**Matching the minimum direct gap to a target across crystals that contain phosphorus**

Which of 9 crystals that contain phosphorus has a minimum direct gap of 0.30 eV, within 0.06 eV? The minimum direct gap is calculated with PW91 in PySCF 2.15.1, one candidate at a time. Structures were relaxed beforehand with PBEsol. For all candidates, the mean atomic mass is known in advance:

```
candidate	structure	mean atomic mass (u)
GaAlP2	P-4m2	39.7
AlP	zinc blende	29.0
GaP	zinc blende	50.3
AlGaSbP	Pmm2	62.4
GaP	wurtzite	50.3
InP	zinc blende	72.9
Al4SbAs2P	Pmm2	51.3
AlGa3P4	Pmm2	45.0
AlIn2SbP2	Imm2	73.4
```

The mean atomic mass serves as a guide here, since earlier results for crystals that contain phosphorus show that a higher mean atomic mass mostly comes with a smaller minimum direct gap.

1. The first candidate is AlGaSbP, with a minimum direct gap of 0.39 eV.
2. The result is above the target. We move to a higher mean atomic mass and take InP (72.9 u), which gives 0.60 eV.
3. The result for InP moved away from the target, against the rule of thumb, so the mean atomic mass is not all that matters. Since that is too high, AlIn2SbP2, with a higher mean atomic mass of 73.4 u, is next. Result: 0.32 eV.

The crystal fits the target 0.30 eV. The search is finished.